### Finding the right strain along [0001] under uniaxial stress for a chosen band gap in Al3Ga2InN6 (P3m1)

The goal is a band gap of 1.430 eV for Al3Ga2InN6 (P3m1), give or take 0.010 eV. The question is what strain along [0001] under uniaxial stress gets there. We use PBE calculations in GPAW 26.7.0 to find out. These calculations start from structures that were already relaxed with PBEsol. Runs were possible at a fixed set of settings only. These were -3, -2, -1 and 0 %.

The first run is at 0 %. It gives 1.216 eV.

With -1 %, the value is 1.294 eV. This setting comes next because the first run, at one end of the range, gave a value that was too low. Only one side was left to try.

A linear estimate puts the target at roughly -2.7 %. We try -3 %, the nearest setting, and get 1.425 eV.

The value is within the tolerance. No further runs are needed.